**Setting the volume per atom of Zr2TiPdSi4 (Pm) by biaxial strain in the (010) plane**

The volume per atom of Zr2TiPdSi4 (Pm) depends on the biaxial strain in the (010) plane. Target: 16.29 Å³, tolerance 0.05 Å³. Each run is an r2SCAN calculation in VASP. Runs are possible at -2.4, -1.2, 0, +1.2 and +2.4 % only.

Run 1 at 0 % gives 16.81 Å³. Current result: too high. From physics, stretching a crystal usually gives it more volume. So the search moves to -1.2 %. Result: 16.57 Å³. A linear estimate puts the target near -2.6 %. The run at -2.4 %, the nearest available, gives 16.32 Å³. The result is close enough to 16.29 Å³. The search ends here, after three runs.